### A wanted minimum direct gap within a set of crystals that contain tellurium

We have 12 crystals that contain tellurium and want one with a minimum direct gap of 4.429 eV, give or take 0.200 eV. The minimum direct gap is calculated with mBJ, using VASP 6.6.1, for one crystal at a time. Before these calculations, the structures had been relaxed with r2SCAN, which is not the method used for the values here. The mean atomic mass of all candidates is known beforehand and is given in the table.

```
candidate   structure  mean atomic mass (u)
HfTeH2O6          R-3                 40.41
SrCa2Te3        P-3m1                 91.76
LiAuTe4          P2/c                119.05
Cd5TeSe4        I-4m2                100.55
ZrTeH2O6          R-3                 31.68
LaAgPbTeO6      F-43m                 67.76
In2TeSe          Fmmm                109.05
Pb8TeSe7         C2/m                146.12
Bi3AsTe5Se         Cm                141.88
Zn3BeTe4        P-43m                 89.44
Pb7Te3Se3S         Cm                150.16
Cd2TeSe         P-4m2                107.85
```

Earlier results for crystals that contain tellurium suggest a trend: a higher mean atomic mass usually comes with a smaller minimum direct gap. The choice of candidates follows this trend.

The first candidate is LaAgPbTeO6, and its minimum direct gap comes out as 0.174 eV.

To bring the result up, we pick a crystal with a lower mean atomic mass, namely ZrTeH2O6 at 31.68 u. The calculation gives 4.419 eV.

That is within the tolerance, so this crystal is the one we wanted.